**Effect of biaxial strain in the (0001) plane on the band gap of Al2O3 (R-3c)**

We want the biaxial strain in the (0001) plane at which Al2O3 (R-3c) has a band gap of 6.08 eV, to within 0.05 eV. The runs below use PBE+D3(BJ) in CP2K 2026.2. For this question, the choice is limited to -2, -1, 0, +1 and +2 %, since those are the only settings at which runs are possible.

We start at -2 %. This gives 6.45 eV. Starting from an extreme setting, the first result was too high. Settings on that side are exhausted by definition, so we move inward to 0 %. The result there is 6.08 eV. This is acceptably close to the target of 6.08 eV, so the search is complete.